**Finding the biaxial strain in the (0001) plane at which Cd2TeSe (P3m1) reaches a chosen volume per atom**

This part asks at which biaxial strain in the (0001) plane the volume per atom of Cd2TeSe (P3m1) comes to 33.254 Å³, with a tolerance of 0.050 Å³. To answer this, calculations were run with PBE in GPAW. No settings other than 0, +0.75, +1.5 and +2.25 % can be used in the calculations.

The first run, at +0.75 %, gives 32.977 Å³. The current result is too low. From physics it is known that stretching a crystal usually gives it more volume. Following this, the next run used +1.5 % and gave 33.278 Å³. The target of 33.254 Å³ is reached at +1.5 %, where the value is 33.278 Å³. This needed two runs. If the runs are interpolated, the setting for exactly 33.254 Å³ comes out as about +1.440 %.